# Screening crystals of four elements for a target effective electron mass

Using PBE in SIESTA, we calculate the effective electron mass of 13 crystals of four elements one by one until we find an effective electron mass of 0.462 mₑ within 0.070 mₑ. We did not relax the structures again, since they had already been relaxed with r2SCAN.

Previous calculations have already given the band gap of all candidates, summarised below.

```
candidate   structure  band gap (eV)
Li8Se3SO16         P1          4.333
Al5InSb5As         Cm          0.685
Sc2TiPbO6         R32          1.524
Si2SnPbO8          Pm          0.684
Y2HfTiO7           Cm          2.777
BaSrHf2O6        Cmcm          3.785
Ba2HfTiO6        Pmm2          2.339
Mg3Zn3SeS5       P3m1          2.092
ScIn2BN4         P3m1          0.778
LuZrNO2          Pmma          0.944
SrCaHf2O6       I-42m          4.221
ZrTiPb2O6       Fm-3m          2.360
LaZrNO2          Pmma          1.371
```

Previous results for crystals of four elements indicate that the effective electron mass is mostly larger when the band gap is larger. That helps us choose among the candidates. We start with Y2HfTiO7 and obtain 2.303 mₑ. The value exceeds the target. Next is Al5InSb5As, with a smaller band gap, namely 0.685 eV. The calculation gives 0.091 mₑ. Drawing a straight line through the last two results, we expect the target at a band gap of roughly 1.036 eV. We take LuZrNO2 (0.944 eV) and obtain 0.302 mₑ. From the last two results, a linear estimate gives a band gap of about 1.140 eV. Among the crystals not yet calculated, LaZrNO2 is closest with 1.371 eV. Its result is 0.509 mₑ. This is the crystal that meets the target of 0.462 mₑ, so the search is complete.